At what pressure does the density of GaAl3N4 (P-4m2) reach 4.379 g/cm³, to within 0.020 g/cm³? We answer this with MACE-MPA-0+D3(BJ) calculations in MACE 0.3.16. Calculations are available only at 0, 5, 10, 15 and 20 GPa, so the answer has to be one of these settings.

The first run, at 0 GPa, gives 4.012 g/cm³. With the value too low, the relevant fact is that pressure raises the density. Accordingly the next run uses 10 GPa, giving 4.202 g/cm³. A straight line through the last two runs reaches the target at about 19.3 GPa. The nearest available setting is 20 GPa, which gives 4.374 g/cm³. That is close enough to 4.379 g/cm³, and the search stops after three runs.